We want the strain along [010] under uniaxial stress at which Al2AsP (Pm) has a volume per atom of 21.56 Å³, to within 0.01 Å³. The runs use GFN1-xTB in tblite. The available settings are -0.8, 0, +0.8 and +1.6 %. There are no runs at any other setting.

Starting point: +1.6 %, which gives 21.60 Å³. Current value: too high. The physics says that stretching a crystal usually gives it more volume, so the next setting is 0 %, and it yields 21.46 Å³.

A straight line through the last two runs reaches the target at about +1.14 %. The nearest available setting is +0.8 %, which gives 21.53 Å³. +0.8 % and +1.6 % are neighbouring settings, and the target of 21.56 Å³ lies between their results. Neither result is within the tolerance, so no setting qualifies. The closest is +0.8 %, at 21.53 Å³. A straight line between the two results reaches 21.56 Å³ at about +1.14 %.